Task: find the biaxial strain in the (110) plane at which the mean nearest-neighbour distance of TiVO4 (I-4m2) reaches 1.9371 Å, within 0.0006 Å. Calculations with PET-OMat-S in UPET 0.3.1. Runs are available only at -2.4, -1.2, 0, +1.2 and +2.4 %.

At 0 %: 1.9423 Å. Because stretching a crystal usually moves its atoms apart, a value that is too high calls for a step toward −2.4 %. Run at −2.4 %: 1.9370 Å. The result is close enough to 1.9371 Å. Search ends.